## Finding the biaxial strain in the (001) plane that gives MgO (rock salt) a chosen minimum direct gap

The aim is to find the biaxial strain in the (001) plane that brings the minimum direct gap of MgO (rock salt) to 4.47 eV, to within 0.02 eV. Each run is a calculation with WC in FLEUR. The calculations start from structures that had already been relaxed with PBE. Calculations are available only at -1.6, -0.8, 0, +0.8 and +1.6 %.

The calculation at 0 %, the first in the series, gives 4.38 eV. That is too low. To find out which way the value moves, a second run is made at +0.8 %, and it gives 4.27 eV. The last two runs, joined by a straight line, point to about -0.65 %. The nearest setting on offer is -0.8 %. It gives 4.46 eV. Since the value is now within the tolerance, no further runs are needed. The search took three runs in all.

The following table gives every run mentioned above, listed in the order they were made.

```
strain (%)  minimum direct gap (eV)
0                              4.38
0.8                            4.27
-0.8                           4.46
```